We search 9 crystals of two elements for one with a cohesive energy of 2.1 eV/atom to within 0.1 eV/atom, computing each candidate in turn with RPA@HF in VASP 6.6.1. The crystal structures were relaxed beforehand with AFQMC. Each candidate's mean atomic mass, known in advance, is given in the table.

| candidate | mean atomic mass (u) |
|---|---|
| MgO (zinc blende) | 20 |
| ZnTe (zinc blende) | 96 |
| Be2C (antifluorite) | 10 |
| SrO (rock salt) | 52 |
| Mg2C (antifluorite) | 20 |
| ZnS (zinc blende) | 49 |
| BeTe (zinc blende) | 68 |
| MgS (rock salt) | 28 |
| CdS (rock salt) | 72 |

Prior data on crystals of two elements link a higher mean atomic mass with a lower cohesive energy in most cases. This relation directs the search.

For BeTe, the first candidate, the cohesive energy comes out as 3.3 eV/atom.

Too high: the next candidate needs a higher mean atomic mass. ZnTe, at 96 u, yields 2.2 eV/atom.

No further candidates need to be examined, since this crystal meets the tolerance.